We now ask at which shear strain between [1-100] and [0001] the mean nearest-neighbour distance of Cu3Ag2 (R-3m) reaches 2.598 Å, to within 0.001 Å, and we answer this with calculations using SevenNet-l3i5 in SevenNet. In answering this, we are restricted to the settings at which a run can be made, namely 0, +1.12, +2.25 and +3.38 %.

Our first run is made at 0 % and returns 2.614 Å. A value that is too high at an end of the range tells us which way to go, since settings exist on one side only. The next step is +2.25 %, and this run gives 2.603 Å.

If we draw a straight line through the last two results, it meets the target at roughly +3.3 %. We therefore run at +3.38 %, the closest setting available, and obtain 2.598 Å. That falls within the tolerance, so no further runs are needed, and the search is complete after three runs.

To summarise the procedure, the table lists every run described so far, in the sequence in which it was performed.

```
strain (%)  mean nearest-neighbour distance (Å)
0                                         2.614
2.25                                      2.603
3.38                                      2.598
```